The strain along [0001] under uniaxial stress at which Ta3Nb5N8 (P3m1) has the wanted density

The question is which strain along [0001] under uniaxial stress gives Ta3Nb5N8 (P3m1) a density of 10.61 g/cm³, to within 0.01 g/cm³. I answered it with r2SCAN calculations in VASP. Runs are only available at 0, +0.5, +1 and +1.5 %.

First run at 0 %, result 10.71 g/cm³. Since stretching a crystal usually lowers its density and the value so far is too high, +0.5 % is the next setting to try. It gives 10.68 g/cm³. Drawing a straight line through the last two results gives about +1.67 %. At +1.5 %, the closest setting, the result is 10.61 g/cm³. That is within the tolerance, so the search stops here.